Which biaxial strain in the (11-20) plane puts the density of Mg2SeS (R-3m) at 3.37 g/cm³, allowing 0.01 g/cm³ either way? Runs with PET-OMat-S in UPET provide the answer. Runs were possible at a fixed set of values, namely -2.4, -1.2, 0, +1.2 and +2.4 %.

At 0 %, the first calculation yields 3.43 g/cm³. So far the value is too high. Physics tells us that stretching a crystal usually lowers its density. That points the search toward +2.4 %. The run there gives 3.31 g/cm³.

Drawing a straight line through the last two results points to about +1.2 %. The closest setting we can use is +1.2 %. It gives 3.37 g/cm³. The value falls within the tolerance. With three runs, the search is complete.